The target is a volume per atom of 13.038 Å³ for NbCrO4 (I-4m2), within 0.020 Å³, and the variable to adjust is the biaxial strain in the (001) plane. Each run was a calculation with PET-OMat-S in UPET 0.3.1. Because the available runs cover just 0, +1, +2 and +3 %, the question can only be answered to the resolution of these settings.

Starting at +2 % gives a value of 12.894 Å³. It is known that stretching a crystal usually gives it more volume. As the result up to this point was too low, this pointed towards +3 %, which gave 13.038 Å³. This is close enough to 13.038 Å³ to meet the tolerance, and so the search ended.